The share of Na replaced by Li at which the volume per atom of NaH (rock salt) reaches 13.79 Å³ within 0.30 Å³ is sought. It is determined by PBEsol calculations with VASP 6.6.1. Calculations can be carried out only at 0, 25, 50, 75 and 100 %.

A first run is made at 25 %, giving 12.46 Å³.
The value is too low. To find which way to go, a run at 0 % is made, giving 13.75 Å³.
This is within the tolerance, and the search ends.